Which of 13 crystals that contain palladium has a maximum zone-centre phonon frequency without LO shift of 186 cm⁻¹, within 9 cm⁻¹? To answer this, I calculated the maximum zone-centre phonon frequency without LO shift of one candidate after another with r2SCAN in VASP 6.6.1.

The table below gives the known mean atomic mass for every candidate.

| candidate | mean atomic mass (u) |
|---|---|
| Pd3PtSi8 (Pm-3m) | 61.59 |
| PdSb2 (Pa-3) | 116.65 |
| Ni3Pd (Cu3Au type) | 70.62 |
| In7Au4Pd (P-43m) | 141.50 |
| Cs2PdCl6 (Fm-3m) | 64.99 |
| NiPd (CsCl type) | 82.56 |
| HfAlPd (half-Heusler) | 103.96 |
| CuAgPdBi (F-43m) | 121.70 |
| CaPd2P2 (I4/mmm) | 62.97 |
| AuPd3 (Cu3Au type) | 129.06 |
| TaPd3 (Cu3Au type) | 125.05 |
| ZrTiPd2Sn2 (P-4m2) | 98.23 |
| Hf2Pd (antifluorite) | 154.47 |

Among crystals that contain palladium, a higher mean atomic mass has mostly gone with a lower maximum zone-centre phonon frequency without LO shift in earlier results, and I chose candidates accordingly.

For the first candidate, NiPd, the calculation gives 210 cm⁻¹. Because this is too high, I picked ZrTiPd2Sn2 next, with a higher mean atomic mass (98.23 u). The calculation yields 225 cm⁻¹. Against the rule of thumb, ZrTiPd2Sn2 moved the result away from the target. The mean atomic mass evidently does not determine the outcome alone, and the search continued. To bring the result down, I turned to PdSb2, which has a higher mean atomic mass of 116.65 u. Its result is 189 cm⁻¹. The calculation for PdSb2 gives 189 cm⁻¹, which meets the target of 186 cm⁻¹.